Target volume per atom of Ge3N4 (I-43d) by varying the biaxial strain in the (110) plane

At which biaxial strain in the (110) plane does the volume per atom of Ge3N4 (I-43d) reach 11.669 Å³, within 0.020 Å³? Calculations with MACE-MPA-0 in MACE 0.3.16 answer this. No setting other than -2.25, -1.5, -0.75 and 0 % can be run.

First result: 11.545 Å³, at -1.5 %.

The value so far is too low. Since stretching a crystal usually gives it more volume, the next setting is -0.75 %, which gives 11.665 Å³. The result is within tolerance, which ends the search after two runs.